The task is to find the strain along [010] under uniaxial stress that brings the mean nearest-neighbour distance of KZr2BiO6 (Pmm2) to 2.1730 Å, within 0.0008 Å. Each run uses PBE in VASP. Only the settings 0, +1.2, +2.4 and +3.6 % are available for this search.

A first run at 0 % returns 2.1567 Å. So far the result is too low, and stretching a crystal usually moves its atoms apart. The next run therefore uses +2.4 % and yields 2.1680 Å. The last two runs, joined by a straight line, point to about +3.5 %. The search takes +3.6 %, the nearest available, and obtains 2.1733 Å. With this result inside the tolerance, the search concludes after three runs.